A screen of films with (110) faces that contain phosphorus for a chosen electron affinity

We want to find which of 10 films with (110) faces that contain phosphorus has an electron affinity of 3.80 eV, within 0.10 eV. We calculate the electron affinity for one candidate at a time with HSE06@PBE in GPAW 26.7.0. We first relax all structures with PBEsol and then carry out the calculations on them.

Each candidate's band gap is known from earlier calculations. The values are as follows.

\begin{tabular}{lrrr}
\hline
candidate & crystal structure & film & band gap (eV) \\
\hline
Mg2P2O7(110) & C2/m & 15.0 Å & 6.8 \\
ZnSnP2(110) & I-42d & 6.0 Å & 0.7 \\
AlGaInP3(110) & C222\_1 & 15.9 Å & 1.4 \\
Na2PS3(110) & C2/m & 5.6 Å & 4.1 \\
GaInP2(110) & I-42d & 8.0 Å & 1.9 \\
Sr2InPO6(110) & Fm-3m & 10.9 Å & 1.8 \\
Si4PN3O2(110) & – & 9 Å, P at the surface & 2.9 \\
LiZn2AgP2(110) & – & 8 Å, Ag at the surface & 1.2 \\
B3AsP2(110) & – & 10 Å, As at the surface & 1.3 \\
In2PN(110) & – & 8 Å, N at the surface & 0.3 \\
\hline
\end{tabular}

Earlier results for films with (110) faces that contain phosphorus show that those with a larger band gap mostly have a smaller electron affinity. I use this to guide the choice. The first candidate is Sr2InPO6(110), and its electron affinity is 4.69 eV. With the result above the target, we turn to a larger band gap. The candidate Si4PN3O2(110) has a band gap of 2.9 eV and gives 3.48 eV. We fit a straight line to the last two results and obtain a band gap of about 2.6 eV for the target. The closest remaining candidate, GaInP2(110) with 1.9 eV, gives 3.75 eV. That is close enough to 3.80 eV, and the search ends with this crystal.